# Crystals of four elements: selecting by band gap

Target: a band gap of 2.90 eV, within 0.10 eV. Candidates: 10 crystals of four elements. Method: PBE in SIESTA 5.4.2, one calculation at a time. The crystal structures were relaxed beforehand with a different method, r2SCAN.

The mean atomic mass of each candidate is already known:

```
candidate           mean atomic mass (u)
MgCdSn2S4 (Cmmm)                   62.80
SrCaSn2O6 (P4/mmm)                 46.11
Sn4TeSeS2 (I-4m2)                  93.19
Hf2Ti5IrSi8 (Pm)                   63.33
Ba2NbInO6 (P4/mmm)                 57.84
ZrHfTi2Si4 (P-1)                   59.72
Nb3SnPb2O9 (P-3m1)                 63.72
HfSi2SnO8 (Imm2)                   40.11
LaScAl2O6 (Imm2)                   33.38
La2Al3BiO9 (P-3m1)                 47.45
```

The choice rests on earlier results for crystals of four elements. In these, the band gap mostly falls as the mean atomic mass rises.

First candidate: Sn4TeSeS2, giving 0.00 eV. Too low. Next comes a crystal with a lower mean atomic mass, ZrHfTi2Si4 (59.72 u). Result: 0.00 eV. The last result is too low. So a crystal with a lower mean atomic mass is next: LaScAl2O6, with 33.38 u. It gives 3.66 eV. By a linear estimate the target lies at a mean atomic mass near 38.85 u. Among those left, HfSi2SnO8 is closest (40.11 u). Its result: 2.87 eV. The tolerance is met, so this is the crystal we wanted.